### Selecting crystals that contain yttrium by their maximum zone-centre phonon frequency without LO shift

We looked for a maximum zone-centre phonon frequency without LO shift of 544 cm⁻¹, within 30 cm⁻¹, among 11 crystals that contain yttrium. One candidate at a time was calculated with MACE-MPA-0 in MACE 0.3.16. Previous calculations give the volume per atom of all candidates. They are summarised in the table that follows.

\begin{tabular}{lr}
\hline
candidate & volume per atom (Å³) \\
\hline
Y2WSiO8 (I-4) & 12.1 \\
YSc2In3N6 (Cm) & 12.8 \\
Y2ScAlO6 (P4/mmm) & 11.6 \\
YGa2InN4 (I-4m2) & 12.1 \\
YSc2InN4 (I4/mmm) & 12.7 \\
NaYC2O6 (C2) & 12.5 \\
LuYAl2O6 (R32) & 10.2 \\
YScIn2O6 (R3) & 13.4 \\
Y2CdSe4 (spinel) & 29.9 \\
YSn3 (Cu3Au type) & 26.3 \\
YAlO3 (R3m) & 10.3 \\
\hline
\end{tabular}

The search is guided by a trend seen in earlier results for crystals that contain yttrium. In these, a larger volume per atom is mostly accompanied by a lower maximum zone-centre phonon frequency without LO shift. YGa2InN4 was calculated first and gave a maximum zone-centre phonon frequency without LO shift of 584 cm⁻¹. The value was too high. The next candidate, YSc2In3N6, has a larger volume per atom of 12.8 Å³, and it gave 553 cm⁻¹. It is therefore the crystal that was looked for. The search required two runs.